Searching crystals of space group P-3m1 for a chosen transverse speed of sound

This page tracks a search among 9 crystals of space group P-3m1. The goal is a transverse speed of sound of 5.05 km/s, give or take 0.07 km/s. Candidates are calculated one by one with WC in SIESTA 5.4.2. We list the mean atomic mass of each candidate, which is already known.

```
candidate  mean atomic mass (u)
CaMg2Sb2                     66
CdPb2Te3                    152
CaMg2As2                     48
GeSn                         96
HgPb2Te3                    166
CaMg2Bi2                    101
CaMg2N2                      23
ScInCu2O4                    44
CuPtSn2                     124
```

For crystals of space group P-3m1, earlier results link mean atomic mass and transverse speed of sound. As the mean atomic mass rises, the transverse speed of sound usually falls. The choice follows that link. The first candidate is CaMg2As2. Its transverse speed of sound comes out as 3.33 km/s. Too low. We move to a lower mean atomic mass and try CaMg2N2 (23 u). The result is 5.06 km/s. This is the crystal the search was after. It took two runs to find it.